**Matching a target band gap within crystals that contain oxygen**

Which of 11 crystals that contain oxygen has a band gap of 2.18 eV, within 0.10 eV? You calculate the band gap for one candidate at a time with BLYP in SIESTA 5.4.2.

The table below lists the formation energy of each candidate, taken from earlier calculations.

```json
[
  {"candidate": "MgTi2O5", "structure": "Cmcm", "formation energy (eV/atom)": -3.25},
  {"candidate": "Mg2CdO3", "structure": "Immm", "formation energy (eV/atom)": -2.40},
  {"candidate": "ZrHfO4", "structure": "Cmmm", "formation energy (eV/atom)": -3.67},
  {"candidate": "Mn2FeSnO6", "structure": "R3", "formation energy (eV/atom)": -1.54},
  {"candidate": "GaInO3", "structure": "R-3", "formation energy (eV/atom)": -1.60},
  {"candidate": "ZrHfO4", "structure": "P2_1/c", "formation energy (eV/atom)": -3.67},
  {"candidate": "Li2TaNbO6", "structure": "C2", "formation energy (eV/atom)": -2.80},
  {"candidate": "ZrHfO4", "structure": "P-4m2", "formation energy (eV/atom)": -3.65},
  {"candidate": "SrCaTiSnO6", "structure": "Pmmm", "formation energy (eV/atom)": -2.74},
  {"candidate": "PbZrO3", "structure": "cubic perovskite", "formation energy (eV/atom)": -2.64},
  {"candidate": "KTaO3", "structure": "R-3", "formation energy (eV/atom)": -2.87}
]
```

The choice follows a trend from earlier results for crystals that contain oxygen. Where the formation energy is higher, the band gap is mostly smaller. The first candidate is KTaO3, and its band gap comes out as 4.40 eV. Too high, so you choose Mn2FeSnO6, whose formation energy is higher at -1.54 eV/atom. The calculation gives 0.00 eV. A straight line through the last two results puts the target at a formation energy of about -2.20 eV/atom. Of the candidates left, Mg2CdO3 comes nearest with -2.40 eV/atom, and it gives 1.62 eV. A straight line through the two latest results reaches the target at a formation energy of about -2.70 eV/atom. The best match left is SrCaTiSnO6 (-2.74 eV/atom), and it yields 2.14 eV. That matches the target of 2.18 eV, and the search ends after four runs.